For SiGe (Cm), I searched for the share of Ge replaced by Sn that gives a lattice parameter b of 4.28 Å within 0.01 Å, using PBE in SIESTA. Only 0, 33.3, 66.7, 83.3 and 100 % can be run, and nothing in between.

Starting at 83.3 % gives 4.25 Å. Below the target, and one run cannot tell which way to move. At 33.3 %: 4.09 Å. Fitting a line through the last two results puts the target near 93 %. I ran the nearest setting, 100 %: 4.30 Å. The target of 4.28 Å falls between the results for 83.3 % and 100 %, which are adjacent settings, and both miss it by more than the tolerance. Best available: 100 %, giving 4.30 Å. A straight line between the two reaches the target near 93 %.